**Solving for biaxial strain in the (001) plane at a prescribed volume per atom of Mn2AlCo (F-43m)**

Question: at which biaxial strain in the (001) plane does the volume per atom of Mn2AlCo (F-43m) reach 11.706 Å³, within 0.010 Å³? Answered by calculations with MACE-MPA-0 in MACE 0.3.16. Runs can be made only at 0, +0.8, +1.6 and +2.4 %.

First result, at +0.8 %, is 11.794 Å³.

The value so far is too high. Since stretching a crystal usually gives it more volume, the next setting is 0 %, on the side this indicates. It gives 11.705 Å³.

The target is 11.706 Å³, and this result is within the tolerance. Total: two runs.